### Adjusting biaxial strain in the (0001) plane to reach a set minimum optical phonon frequency for Sb (R-3m)

Objective: a minimum optical phonon frequency of 97.76 cm⁻¹ ± 0.90 cm⁻¹ for Sb (R-3m), reached by adjusting the biaxial strain in the (0001) plane. Method: PBEsol, run in GPAW. Only -1.5, -1, -0.5 and 0 % are available as settings for the runs.

Starting at -1 %, the result is 95.14 cm⁻¹. Too low. With one point the trend is unknown, so -1.5 % is tried next, giving 99.67 cm⁻¹. The search stops here without a result inside the tolerance. The target, 97.76 cm⁻¹, falls between the values from the neighbouring settings -1.5 % and -1 %. Setting -1.5 % gives the closest value, 99.67 cm⁻¹. By linear interpolation, the target would be reached at about -1.29 %.